Task: among 13 crystals of space group P4/mmm that contain molybdenum, find one with a density of states near the Fermi level of 1.309 states/eV per atom, within 0.050 states/eV per atom. Method: PBEsol. Program: VASP 6.6.1. One candidate per run. The mean nearest-neighbour distance of every candidate is known from earlier calculations:

```
candidate   mean nearest-neighbour distance (Å)
CrMoC2                                    2.098
K2TiMoO6                                  2.078
Ca2TiMoO6                                 2.072
Ba2CoMoO6                                 2.097
Sr2TiMoO6                                 2.106
HfNbRu2Mo4                                2.716
K2HfMoO6                                  2.124
TiRu6Mo                                   2.681
K2ZrMoO6                                  2.132
HfTi2MoN4                                 2.108
Co2AgMo                                   2.569
TaNb2Mo3                                  2.765
Ti2TaMo3                                  2.726
```

For crystals of space group P4/mmm that contain molybdenum, earlier results link mean nearest-neighbour distance and density of states near the Fermi level. A larger mean nearest-neighbour distance mostly comes with a higher density of states near the Fermi level. The choice below follows this. The search starts with HfTi2MoN4. Result: 0.488 states/eV per atom. This is too low. The next choice is Co2AgMo, whose mean nearest-neighbour distance is larger, at 2.569 Å. It gives 1.293 states/eV per atom. Co2AgMo gives 1.293 states/eV per atom. This meets the target of 1.309 states/eV per atom, after two runs.